Which of 12 crystals that contain cadmium has a band gap of 1.44 eV, within 0.06 eV? The band gap is calculated with RPBE in SIESTA, one candidate at a time. The candidates are listed below together with their mean atomic mass, which is known beforehand.

| candidate | mean atomic mass (u) |
|---|---|
| Cd2SeS (P-4m2) | 84.0 |
| Cd3SnSe2S2 (P3m1) | 84.8 |
| MgCdSeS (P3m1) | 61.9 |
| CdPbTeSe (P3m1) | 131.5 |
| CdPbTeS (R3m) | 119.8 |
| Mg2CdPb (Pmm2) | 92.1 |
| Cd3HgSe2S2 (P3m1) | 95.0 |
| CdZnS2 (P-4m2) | 60.5 |
| La2CdSn (Amm2) | 127.2 |
| MgZnCd2O4 (Pm) | 47.3 |
| ZnCdSeS (R3m) | 72.2 |
| CdAs2O6 (P-31m) | 39.8 |

Previous results for crystals that contain cadmium reveal that the mean atomic mass and the band gap tend to move in opposite directions, those with a higher mean atomic mass mostly having a smaller band gap. This helps to narrow the search.

For Cd2SeS, the first crystal examined, the result is 0.91 eV. Too low, then. Moving to a lower mean atomic mass leads to CdZnS2 (60.5 u), for which the calculation returns 1.55 eV. A linear estimate from the last two results gives a mean atomic mass of about 64.5 u. MgCdSeS is nearest among those left. Its mean atomic mass is 61.9 u, and it gives 1.46 eV. This is the crystal the search was meant to find, and it took three runs to reach it.